### Sheets that contain selenium with a given electron affinity

The electron affinity of 15 sheets that contain selenium is calculated one by one with LDA in GPAW 26.7.0 until one comes to 5.27 eV within 0.06 eV. The geometries were relaxed with PBE+D3(BJ) prior to these calculations. Earlier calculations give the band gap of each candidate, listed below.

```
candidate                      form  band gap (eV)
Sb2SeSI2                   2 layers          1.321
Sb4Se3S3                   3 layers          0.218
SnSe2                      2 layers          0.516
P2Se3                      3 layers          1.501
SbAsTe2Se                  3 layers          0.399
MoSe2                  single layer          1.529
Pt2SnSe6                   2 layers          0.406
Bi2Se3                     3 layers          0.354
Zr2Se3S                single layer          0.246
Y2Te2Se     turned 180°, Te over Te          0.577
HfSe2       turned 180°, Se over Se          0.206
Pt3Se4S2                   2 layers          0.306
GaSe           parallel, Se over Ga          1.311
ZrHf2Se3S3                 3 layers          0.396
Bi4Te4SeS                  2 layers          0.531
```

In earlier results for sheets that contain selenium, those whose band gap is larger mostly have a smaller electron affinity. The selection follows this rule, restricted to sheets that contain selenium.

Starting with MoSe2, the calculated electron affinity is 4.03 eV. This is too low, so a crystal with a smaller band gap is next: SnSe2, with 0.516 eV. It gives 5.63 eV. Too high: the search moves to a larger band gap, choosing Y2Te2Se (0.577 eV). The result is 5.30 eV. The value lies within the tolerance, so this crystal is the answer to the search.